A target maximum zone-centre phonon frequency without LO shift among crystals that contain indium

So here's the problem: of 12 crystals that contain indium, which one has a maximum zone-centre phonon frequency without LO shift of 589.59 cm⁻¹, to within 10.00 cm⁻¹? We'll compute the maximum zone-centre phonon frequency without LO shift one candidate at a time, with MACE-MPA-0 in MACE. The table below lists the bulk modulus for every candidate, taken from earlier calculations.

| candidate | structure | bulk modulus (GPa) |
|---|---|---|
| Lu2In3N5 | Immm | 170.12 |
| ScIn3Cd2O8 | R-3m | 128.27 |
| Ga2InB2Sb5 | R3m | 54.05 |
| MgIn4CdO8 | F-43m | 125.06 |
| Ba10Al10InPb | Pmm2 | 29.33 |
| AlInSe3 | C2/m | 45.51 |
| InNiCu2 | F-43m | 125.71 |
| AlIn2SbP2 | Imm2 | 62.17 |
| AlGaIn2Se6 | Cm | 45.82 |
| Sc2AlIn2N5 | C2/m | 183.68 |
| GaInAg2O4 | P-6m2 | 111.47 |
| InBP2 | P-4m2 | 80.31 |

So for crystals that contain indium, the earlier results suggest a rule: when the bulk modulus is higher, the maximum zone-centre phonon frequency without LO shift is mostly higher too. We use that to pick candidates. For the first run we take InBP2 and get 459.70 cm⁻¹. Too low. We go to a higher bulk modulus and take MgIn4CdO8, whose bulk modulus is 125.06 GPa. That gives 592.39 cm⁻¹. Since the result is within the tolerance of the target value, this is the crystal we wanted.